Using PBE in FLEUR MaX-R8.1, the density of states near the Fermi level of TiIn (P4/mmm) is calculated at several values of the thickness of a film with (110) faces until it comes to 1.239 states/eV per atom, within 0.060 states/eV per atom. All structures used here come from an earlier relaxation with PBEsol. The calculations are limited to 4.2, 6.3, 8.4 and 10.5 Å, and no other settings are possible.

We start at 6.3 Å and obtain 1.437 states/eV per atom.

That is higher than wanted, but from one run the direction is unclear. A run at 8.4 Å gives 1.229 states/eV per atom. The result falls within the tolerance. No further runs are needed.